### A screen of crystals of space group Cm for a chosen maximum zone-centre phonon frequency without LO shift

We sought, among 9 crystals of space group Cm, one with a maximum zone-centre phonon frequency without LO shift of 677.3 cm⁻¹, within 20.0 cm⁻¹. The maximum zone-centre phonon frequency without LO shift was calculated for one candidate at a time, using PET-OMat-S in UPET. Earlier calculations provide the mean nearest-neighbour distance for every candidate, as given below.

```
candidate    mean nearest-neighbour distance (Å)
In3NiSn                                   2.8389
Al5As3P2                                  2.4230
Al8SbP7                                   2.3949
Al2SbAs2P                                 2.4536
GaGe2SbTe5                                2.7372
Al3Ga3Bi2N4                               2.1138
Si8Ge5C3                                  2.1369
Pd3Sn2Sb2                                 2.7378
Al3Cu3Ru4                                 2.5498
```

Earlier results for crystals of space group Cm show that those with a larger mean nearest-neighbour distance mostly have a lower maximum zone-centre phonon frequency without LO shift, and this trend guided the choice of candidates. With Pd3Sn2Sb2 as the first candidate, the maximum zone-centre phonon frequency without LO shift is 183.3 cm⁻¹. The result falls short of the target. Moving to a smaller mean nearest-neighbour distance, we calculated Al3Ga3Bi2N4 (2.1138 Å) and obtained 687.8 cm⁻¹. The search among crystals stopped here, with the sought crystal identified after two runs.